**How to find the biaxial strain in the (001) plane that gives MgF2 (rutile) a wanted minimum direct gap**

Here we search for the biaxial strain in the (001) plane that gives MgF2 (rutile) a minimum direct gap of 7.29 eV, with a tolerance of 0.01 eV, by running PBE calculations in FLEUR. The geometry of each crystal comes from an earlier relaxation with PBEsol, a separate method. Runs are available at -3.6, -2.4, -1.2 and 0 % and at no other settings.

We start at 0 % and get 7.05 eV. The value from the first run, made at the end of the range, is too low. The remaining settings all lie on one side, so -2.4 % comes next. It yields 7.22 eV.

The straight line through our last two points crosses the target near -3.4 %. Running at -3.6 %, the closest setting, gives 7.29 eV. That result is close enough to 7.29 eV, and we can stop.